**Which of the films with (100) faces that contain oxygen has the wanted ionisation energy**

Calculations in GPAW 26.7.0 with PBE give the ionisation energy of one candidate at a time. The search covers 14 films with (100) faces that contain oxygen. The target is 6.423 eV, within 0.080 eV. All structures come from an earlier relaxation with PBEsol.

The band gap of every candidate is known from earlier calculations. Here they are.

```
candidate        crystal structure                     film  band gap (eV)
SiGeO4(100)                P-42_1m                    6.5 Å            3.0
Hf2SO3(100)                      –   10 Å, S at the surface            1.5
Ta2O5(100)                    Pmmn                    7.7 Å            2.4
HfTiO4(100)                     C2                    7.3 Å            3.2
GaNO4(100)                     I-4                    9.1 Å            3.1
GaPO4(100)                     I-4                    7.4 Å            3.2
Li2GeO3(100)                Cmc2_1                    9.6 Å            3.8
Hf3Sn2O10(100)                   –   9 Å, Sn at the surface            0.6
Nb2O5(100)                    Pmmn                    9.5 Å            1.8
Ta3P3S2O13(100)                  –   10 Å, S at the surface            1.3
TiGeO4(100)                 Pmn2_1                    8.7 Å            2.2
MgHfTiO5(100)                 C2/m                   10.0 Å            2.6
AlGa2InO6(100)                   –  12 Å, In at the surface            2.4
AlGaO3(100)                   C2/m                    5.9 Å            3.2
```

We can use a trend here. Earlier results for films with (100) faces that contain oxygen show that the ionisation energy is mostly higher where the band gap is larger. This points to the next candidate.

Candidate one is Nb2O5(100). Its calculated ionisation energy is 6.287 eV.

This falls short. A larger band gap should help, so TiGeO4(100) is tried. Its band gap is 2.2 eV, its result 6.439 eV.

The result matches 6.423 eV within the tolerance. The search among the crystals stops here.